# Identifying a crystal with a prescribed mean nearest-neighbour distance among crystals that contain silicon

We searched among 11 crystals that contain silicon for one with a mean nearest-neighbour distance of 1.98 Å, within 0.03 Å, calculating the mean nearest-neighbour distance with CHGNet 0.3.0 in the chgnet package for one candidate at a time.

Each candidate's mean atomic mass was known beforehand and is given in the table below.

| candidate | structure | mean atomic mass (u) |
|---|---|---|
| RuSi2 | fluorite | 52.4 |
| Y2Si2O7 | C2/m | 31.5 |
| Si7C | I-42m | 26.1 |
| SiC | R3m | 20.0 |
| ZnCdSiO4 | Pmc2_1 | 38.6 |
| LaNi2Si2 | I4/mmm | 62.5 |
| SiO2 | P4_2/mnm | 20.0 |
| HfSiGeO6 | P2 | 41.7 |
| LaSi2 | I4_1/amd | 65.0 |
| SiC2N4 | Pn-3m | 15.4 |
| BaSr3Si4N8 | Cm | 39.0 |

Among crystals that contain silicon, earlier results indicate that a higher mean atomic mass is mostly accompanied by a larger mean nearest-neighbour distance. This relation was used to select the next candidate.

We began with LaNi2Si2, for which the calculation yields 2.52 Å.

As the value lies above the target, the search continued with BaSr3Si4N8, which has a lower mean atomic mass of 39.0 u and gives 1.97 Å.

This crystal is therefore the one sought, and the search ended after two runs.